Using r2SCAN in VASP 6.6.1, runs on Cr2AlC (P6_3/mmc) are made at several values of biaxial strain in the (0001) plane until the density comes to 5.52 g/cm³, within 0.01 g/cm³. Only the settings -1.2, 0, +1.2 and +2.4 % were available for the calculations.

Starting at 0 %, the calculation yielded 5.43 g/cm³. Given that stretching a crystal usually lowers its density, a value that is too low indicates on which side the next setting should lie. Accordingly, −1.2 % was chosen and gave 5.52 g/cm³. The result agrees with the target of 5.52 g/cm³ within the tolerance, so no further runs are needed. The search took two runs.